# Finding a crystal with a wanted maximum zone-centre phonon frequency without LO shift among crystals of three elements

A maximum zone-centre phonon frequency without LO shift of 205.0 cm⁻¹, within 20.0 cm⁻¹, is wanted from one of 12 crystals of three elements. Calculations with PBE+D3(BJ) in GPAW test the candidates one after another. Each candidate's volume per atom, taken from earlier calculations:

| candidate | structure | volume per atom (Å³) |
|---|---|---|
| HfTeSe | P2/m | 26.567 |
| HfTiS4 | P-3m1 | 19.912 |
| YScCl6 | R3 | 27.468 |
| ZnGeN2 | R3m | 11.710 |
| WTeS | P-6m2 | 20.435 |
| MgCdCl4 | C2/m | 23.456 |
| ZrTiCl8 | P2 | 25.931 |
| In2AsP | R3m | 26.898 |
| VBiC2 | P6_3mc | 16.596 |
| Si4GeC7 | P-6 | 12.979 |
| CsHgCl3 | cubic perovskite | 30.294 |
| MoTeSe | P-6m2 | 21.724 |

For crystals of three elements, earlier results show that a larger volume per atom mostly goes with a lower maximum zone-centre phonon frequency without LO shift. This guides the choice.

1. Starting with WTeS, we obtain 403.7 cm⁻¹.
2. That is too high. So we take a crystal with a larger volume per atom: MgCdCl4, at 23.456 Å³. It gives 297.1 cm⁻¹.
3. With a straight line through the last two results, we expect the target near a volume per atom of 26.066 Å³. We take ZrTiCl8 (25.931 Å³) and get 440.9 cm⁻¹.
4. The result for ZrTiCl8 went the wrong way. The volume per atom does not fully control the result. The search continues. Since the value is too high, the next candidate has a larger volume per atom. That is CsHgCl3, with 30.294 Å³. Its result is 218.1 cm⁻¹.

This is the crystal we looked for.